### Selection from crystals of two elements by minimum direct gap

Among 11 crystals of two elements, one with a minimum direct gap of 0.9 eV within 0.2 eV is searched for. Each candidate is calculated in turn with PBE+D4 using CP2K. All structures had been relaxed with PBE before the values were calculated.

The following table gives the mean atomic mass of each candidate, known in advance.

```
candidate    structure  mean atomic mass (u)
Al2O3             R-3c                    20
ZnO        zinc blende                    41
BaO          rock salt                    77
Si3N4            Fd-3m                    20
AlAs          wurtzite                    51
TeO3              R-3c                    44
AlN          rock salt                    20
Ga2O3             C2/m                    37
AlN           wurtzite                    20
In2O3             Ia-3                    56
MgO          rock salt                    20
```

Earlier results for crystals of two elements show that those with a higher mean atomic mass mostly have a smaller minimum direct gap. This is used to guide the choice of candidates.

1. The first candidate is AlN (wurtzite), with a minimum direct gap of 4.1 eV.
2. The result is too high. AlAs, whose mean atomic mass is higher at 51 u, follows and gives 1.7 eV.
3. A straight line through the last two results puts the target at a mean atomic mass of about 61 u. In2O3 comes nearest among those left (56 u) and gives 0.9 eV.

This crystal is therefore the one that was sought, and the search ends.